Reaching a chosen effective electron mass in H2SeO3 (P1) by adjusting the pressure

We determine the pressure at which the effective electron mass of H2SeO3 (P1) reaches 0.95 mₑ within 0.01 mₑ, using r2SCAN+D3(BJ) calculations in GPAW. We considered exclusively the values 0, 2, 4 and 6 GPa.

A first calculation at 0 GPa returns 1.16 mₑ. Starting from the outermost setting produced a result that was too high. This leaves one side of the range, and 4 GPa is tried next, giving 0.98 mₑ. Further along, at 6 GPa, the result is 0.93 mₑ. No setting meets the tolerance. The target of 0.95 mₑ lies between the results for the neighbouring settings 4 GPa and 6 GPa, yet neither is close enough. The closest is 6 GPa, with 0.93 mₑ. A straight line between the two results reaches the target at about 5.2 GPa.